We look for the biaxial strain in the (100) plane that brings the density of Cd2Hg2Te3S (Pm) to 6.69 g/cm³, within 0.01 g/cm³, using PBEsol calculations in VASP 6.6.1. Each candidate setting must come from this list: -2.4, -1.2, 0, +1.2 and +2.4 %.

The first run, at -1.2 %, gives 6.82 g/cm³. The current value is too high. It is known that stretching a crystal usually lowers its density, so the search shifts to 0 % and finds 6.77 g/cm³. Fitting a straight line to the last two runs, we expect the target at about +1.9 %. The run at +2.4 %, the nearest setting, returns 6.69 g/cm³. That is within the tolerance, so the search stops here.